Which pressure gives TaSiC2 (P6_3mc) a lattice parameter a of 3.1468 Å? A deviation of up to 0.0030 Å is accepted. The lattice parameter a is calculated with r2SCAN in the unnamed plane-wave code. Calculations can be done for 0, 3, 6, 9 and 12 GPa and for no other setting.

The first setting tried is 0 GPa. It yields 3.2020 Å. The value so far is too high. Since pressure usually shortens the lattice parameters, the next setting is 6 GPa. It gives 3.1727 Å. A straight line through the last two runs reaches the target near 11.3 GPa. The nearest available setting is 12 GPa, which gives 3.1462 Å. This is within the tolerance. The search ends.